The task is to find a crystal with a band gap of 1.07 eV, within 0.10 eV, among 13 crystals that contain nitrogen. The band gap of each candidate is computed separately with PBEsol in ABINIT. Known values of the mean atomic mass for the candidates are as follows.

```
candidate	mean atomic mass (u)
Si3N4 (I-43d)	20.04
Na2LiN3O6 (Imm2)	15.91
Li3N (P6/mmm)	8.71
ZrNF (P4_2/mmc)	41.41
Ga2PN (P3m1)	46.11
Nb3VN4 (P-6m2)	48.21
Al2GaAsN2 (P3m1)	37.77
Ca3PN (Pnma)	33.04
GaBSbN (Pmn2_1)	54.08
InAlN2 (R3m)	42.45
In6AsN5 (P31m)	69.49
Li3AgH8N4 (I-4)	12.05
LiGeNO (Pca2_1)	27.39
```

In earlier results for crystals that contain nitrogen, crystals with a higher mean atomic mass mostly have a smaller band gap. This rule, which applies to crystals that contain nitrogen, directs the search. For ZrNF, the first candidate, the calculation gives 0.00 eV. The result is below target, so a lower mean atomic mass is called for. Ca3PN has 33.04 u and comes out at 1.17 eV. This crystal is the one sought, and the search ends.